Candidates: 11 crystals that contain titanium. Target formation energy: -0.643 eV/atom, within 0.100 eV/atom. Method: r2SCAN in VASP 6.6.1, one candidate at a time. The table lists the mean nearest-neighbour distance for each candidate. The values come from earlier calculations.

```
candidate   structure  mean nearest-neighbour distance (Å)
Ti2TaW3          P3m1                                2.741
HfTiSnN3         I4mm                                2.204
ZrTiPt2Si2     Pmn2_1                                2.521
Ti2MoCN2         I4mm                                2.095
TiTaSi2        P4/mmm                                2.552
Sr2TiVO6       P4/mmm                                2.094
YSc2TiO6          R32                                2.012
TiRu2Sn       Heusler                                2.709
HfTiO4          I-4m2                                1.983
Ti3MoSi4           Pm                                2.463
ZrTiVSi6           P2                                2.542
```

Earlier results for crystals that contain titanium show a trend. Those with a larger mean nearest-neighbour distance mostly have a higher formation energy. This guides the choice.

1. Candidate one is Ti2TaW3. Result: -0.051 eV/atom.
2. The value lies above the target. A candidate with a smaller mean nearest-neighbour distance is needed. TiTaSi2, at 2.552 Å, gives -0.276 eV/atom.
3. The linear estimate calls for a mean nearest-neighbour distance near 2.244 Å. The closest remaining candidate is HfTiSnN3, with 2.204 Å. The result is -0.954 eV/atom.
4. The result falls short of the target. So the search moves to a larger mean nearest-neighbour distance, picking Ti3MoSi4 (2.463 Å). The result is -0.656 eV/atom.

This is the crystal that was looked for. The search took four runs.